**Finding the thickness of a film with (10-10) faces that gives GaP (wurtzite) the wanted ionisation energy**

We want the thickness of a film with (10-10) faces that brings the ionisation energy of GaP (wurtzite) to 5.542 eV, allowing 0.006 eV either way. Calculations with r2SCAN in VASP 6.6.1 settle this. The workflow supports runs at 6.6, 10, 13.3 and 16.6 Å and at no other settings.

At 10 Å, the first run gives 5.461 eV. The value is too low. With a single run we cannot yet tell the direction, so the next run is at 16.6 Å, which gives 5.421 eV. That moved away from the target. The next run is at 6.6 Å, on the other side, and gives 5.539 eV. That is inside the tolerance for a target of 5.542 eV, so we stop after three runs.